Calculations with r2SCAN in VASP were used to determine the strain along [001] under uniaxial stress for which W3Mo2 (Fmmm) reaches a density of 15.61 g/cm³, within 0.01 g/cm³. Calculations are available only at -1.5, -0.75, 0, +0.75 and +1.5 %, so the answer is limited to these settings.

Starting at 0 %, we obtain 15.56 g/cm³. The value so far is too low, and since stretching a crystal usually lowers its density, the next run moved to -1.5 %, which gave 15.65 g/cm³. The last two runs, joined by a straight line, suggest roughly -0.83 %, and the nearest setting we could use, -0.75 %, yields 15.61 g/cm³. This lies within the tolerance around the target of 15.61 g/cm³, so the search ends after three runs.